## GaCu6Bi (P-6m2): biaxial strain in the (0001) plane needed for a chosen in-plane stress

The question is at which biaxial strain in the (0001) plane the in-plane stress of GaCu6Bi (P-6m2) comes to -0.7 GPa, within 0.1 GPa. It is settled by PBE calculations run in VASP. The settings open to us are limited to -1, -0.5, +0.5 and +1 %.

A first calculation at +0.5 % yields 0.5 GPa. Current result too high, and more stretching needs more tensile stress, so the search moves to -1 %. Result: -0.8 GPa. Close enough to -0.7 GPa, and the search stops here.